**The density of Au3Pd (Cu3Au type) as a function of strain along [001] under uniaxial stress**

The question addressed here is at which strain along [001] under uniaxial stress the density of Au3Pd (Cu3Au type) equals 16.834 g/cm³ to within 0.003 g/cm³. Calculations with PET-OMat-S in UPET are used to answer it. The available runs are restricted to the settings -3, -1.5, 0, +1.5 and +3 %.

The first run, at 0 %, gives 16.826 g/cm³. As the current value is too low and stretching a crystal usually lowers its density, the search moves to −1.5 %. The result there is 16.843 g/cm³. No available setting reproduces the target of 16.834 g/cm³ within the tolerance. It lies between the results for the neighbouring settings −1.5 % and 0 %, of which 0 % is closer, with 16.826 g/cm³. Linear interpolation between the two gives about −0.7 %.